### Finding the biaxial strain in its plane that gives CdH2O2 (single layer) a set electron affinity

Using PBEsol in SIESTA, we searched for the biaxial strain in its plane giving an electron affinity of 2.00 eV for CdH2O2 (single layer), to within 0.01 eV. Runs were possible only at -2, -1, 0, +1 and +2 %.

At -2 %, the first result was 1.86 eV. With the first run at one end of the range and its value too low, the remaining settings all lay on one side. We ran -1 % next and obtained 1.90 eV.

Moving further in the same direction, we ran at 0 % and obtained 1.95 eV. A straight line through the last two runs reached the target at about +1.0 %. The nearest available setting was +1 %, which gave 2.00 eV. The value was within the tolerance, which ended the search.